**Adjustment of pressure to reach a prescribed lattice parameter a for Co2CuAg3 (P2/m)**

At which pressure does the lattice parameter a of Co2CuAg3 (P2/m) come to 4.7206 Å, within 0.0030 Å? This is answered by PBEsol calculations carried out in VASP. Only 0, 1.5, 3 and 4.5 GPa are supported as settings for new runs.

At 0 GPa, a value of 4.7570 Å is obtained. It is known that pressure usually shortens the lattice parameters. With the current value too high, 1.5 GPa was therefore chosen next, and 4.7380 Å was obtained. A straight line through the last two runs reaches the target at about 2.9 GPa. The nearest available setting is 3 GPa, which gives 4.7202 Å. This result lies within the tolerance of the target value, so no further runs were made.